### Determination of the biaxial strain in the (0001) plane at which Ti3Nb3Al2C4 (P3m1) attains a specified density

The aim is a density of 5.664 g/cm³ (tolerance 0.005 g/cm³) for Ti3Nb3Al2C4 (P3m1), to be reached by adjusting the biaxial strain in the (0001) plane. All runs are carried out with VASP at the PBEsol level. Runs are limited to the following settings: 0, +0.5, +1 and +1.5 %.

At 0 %, a value of 5.697 g/cm³ is obtained.

The current value being too high, the next setting is taken on the side indicated by the fact that stretching a crystal usually lowers its density. At +0.5 %, 5.662 g/cm³ is found.

The tolerance is met, and no further runs are needed. In all, two runs were made.